## Ba3HfTi2O9 (P4mm): the strain along [001] under uniaxial stress that gives a chosen minimum direct gap

For Ba3HfTi2O9 (P4mm), the strain along [001] under uniaxial stress is sought at which the minimum direct gap equals 1.907 eV to within 0.005 eV. The runs use PBE in VASP 6.6.1. Calculations can be done at -3, -2, -1 and 0 % and at no other setting.

The first value, obtained at 0 %, is 2.081 eV. A value that is too high at the outermost setting leaves a single direction open. The search therefore continues with −1 % and obtains 1.999 eV. A straight line through the last two runs reaches the target at about −2.1 %. The nearest setting available is −2 %, which gives 1.922 eV. The direction was right, but the step was too short. A run further on, at −3 %, gives 1.909 eV. With 1.909 eV at −3 %, the target of 1.907 eV is met after four runs.